Here the goal is a band gap of 0.84 eV, to within 0.04 eV, among 13 crystals that contain tungsten. I did the calculations one by one with optB88-vdW in CP2K 2026.2. All geometries had been relaxed with r2SCAN+rVV10 before I ran these calculations.

The table below gives the known mean atomic mass of each candidate.

```
candidate     structure  mean atomic mass (u)
W4Te5S3              Cm                 122.5
W4Te5Se3             Cm                 134.2
WSnS4              P3m1                  71.8
WMoTeSe3             Cm                 107.4
W2Mo2Te5Se2S         Cm                 115.6
HfWSe2S2           P3m1                  97.4
TiWSe2S2           P3m1                  75.6
ZrWSe2S2           P3m1                  82.9
W2Mo2Te5Se3        P3m1                 119.5
WTe2           P6_3/mmc                 146.3
WSe2           P6_3/mmc                 113.9
W2Mo2Te7Se           Pm                 127.6
W4TeSe7              Cm                 118.0
```

Earlier results for crystals that contain tungsten suggest that the band gap is mostly larger when the mean atomic mass is higher. That guided my choice. For W2Mo2Te5Se3, my first candidate, the band gap is 0.58 eV. The value is too low, so W2Mo2Te7Se is tried next for its higher mean atomic mass of 127.6 u. It gives 0.00 eV. That result for W2Mo2Te7Se goes against the trend, so the mean atomic mass alone doesn't decide it. I continued from this point. To bring the value up, WTe2 is chosen for its higher mean atomic mass (146.3 u). Result: 0.87 eV. This is the one, and the search ends here.